At what pressure does the density of NaLiTa2Ge2O10 (C2) come to 6.18 g/cm³? A result within 0.02 g/cm³ is accepted, and each run is made with LDA in SIESTA 5.4.2. Calculations can be carried out at the following settings only: 0, 2, 4 and 8 GPa.

First, the calculation is carried out at 0 GPa. The result is 6.04 g/cm³.

It is known that pressure raises the density. With the current value too low, the setting is therefore moved to 2 GPa, and 6.18 g/cm³ is obtained.

This value is accepted, as it lies within the tolerance of the target.